## Search for a target volume per atom among crystals with the Heusler structure that contain tin

This section identifies which of 12 crystals with the Heusler structure that contain tin has a volume per atom of 17.40 Å³, within 0.20 Å³. The volume per atom is calculated for one candidate at a time with LDA in GPAW.

Already known for all candidates is the mean atomic mass, shown in the table below.

```
candidate  mean atomic mass (u)
LiNi2Sn                      61
ScPt2Sn                     138
HfPt2Sn                     172
ZrNi2Sn                      82
YPd2Sn                      105
HfNi2Sn                     104
LuRu2Sn                     124
MnRu2Sn                      94
HfRu2Sn                     125
TiNi2Sn                      71
FeRu2Sn                      94
ScNi2Sn                      70
```

The choice of candidates rests on a trend seen in earlier results for crystals with the Heusler structure that contain tin, where a higher mean atomic mass mostly comes with a larger volume per atom.

For the first candidate, LiNi2Sn, the calculation gives 12.48 Å³. This is too low, so a crystal with a higher mean atomic mass is taken next: ScPt2Sn, whose mean atomic mass is 138 u. It gives 16.95 Å³. The value lies below the target. The search therefore moves to HfPt2Sn, with a higher mean atomic mass of 172 u, and obtains 17.32 Å³. This crystal thus meets the target of 17.40 Å³ within the tolerance and ends the search after three runs.